**Selecting among crystals of three elements by formation energy**

Which of 12 crystals of three elements has a formation energy of -1.593 eV/atom, within 0.090 eV/atom? Calculations in MACE 0.3.16 with MACE-MPA-0+D3(BJ) answer this, one candidate after another.

We already have the mean nearest-neighbour distance of each candidate from earlier calculations. The values are as follows.

| candidate | mean nearest-neighbour distance (Å) |
|---|---|
| LiNbO3 (C2/c) | 1.9391 |
| TiSiO4 (I4_1md) | 1.7986 |
| HfSn4S10 (C2/m) | 2.5624 |
| ZrSn4Se10 (P-3m1) | 2.7132 |
| Na2TeO3 (P321) | 2.0620 |
| Ge3Sb2O9 (P6_3/m) | 1.7941 |
| MgHgO2 (P3m1) | 2.0415 |
| Sr3TeO2 (P-3m1) | 2.7493 |
| LiAgO (I4/mmm) | 1.9756 |
| SiBiTe3 (P-31m) | 2.6072 |
| Al3GaO6 (Pm) | 1.8775 |
| TiPtS4 (P3m1) | 2.4039 |

Earlier results for crystals of three elements help here. In them, mean nearest-neighbour distance and formation energy mostly increase together. The choice of candidate follows from this.

1. The first crystal tried is ZrSn4Se10. The result is -0.600 eV/atom.
2. The result is too high. The search moves to a smaller mean nearest-neighbour distance. The next candidate is TiPtS4, at 2.4039 Å. It yields -0.897 eV/atom.
3. The value is too high. We therefore choose a crystal with a smaller mean nearest-neighbour distance. That crystal is Na2TeO3, with 2.0620 Å. It gives -1.657 eV/atom.

The result lies within the tolerance. So this is the crystal sought.